# Searching among crystals that contain iron for a chosen longitudinal speed of sound

Goal: find which of 14 crystals that contain iron has a longitudinal speed of sound of 6.030 km/s, within 0.050 km/s. We calculate the longitudinal speed of sound one candidate at a time with EAM in LAMMPS. The table below gives the mean atomic mass, known in advance, for each candidate.

| candidate | structure | mean atomic mass (u) |
|---|---|---|
| FeCo2Ni3 | P4mm | 58 |
| Zr2FeAu3 | R-3m | 138 |
| Fe5Ni4Pt | Pmmm | 71 |
| Fe2PdPt | Pmmm | 103 |
| FeCo2Ni4Pd | P-4m2 | 64 |
| Fe4Ni3 | C2/m | 57 |
| Fe2CoPd | I4/mmm | 69 |
| Fe2Ni9Pt | P-3m1 | 70 |
| FeCoNi | I4mm | 58 |
| Fe2CoNi | R-3m | 57 |
| FeCo2Pt | Pmm2 | 92 |
| Fe4Ni2PdPt | P4/mmm | 80 |
| FeCoPd2 | Cmmm | 82 |
| Fe3Au | Cu3Au type | 91 |

Among crystals that contain iron, a higher mean atomic mass mostly goes with a lower longitudinal speed of sound, according to earlier results. The search uses this to pick candidates.

The calculation for FeCoNi, our first pick, gives 5.186 km/s. We need a higher value and turn to Fe4Ni3, with a lower mean atomic mass of 57 u. It returns 6.037 km/s. That settles it. This crystal is the one sought, found after two runs.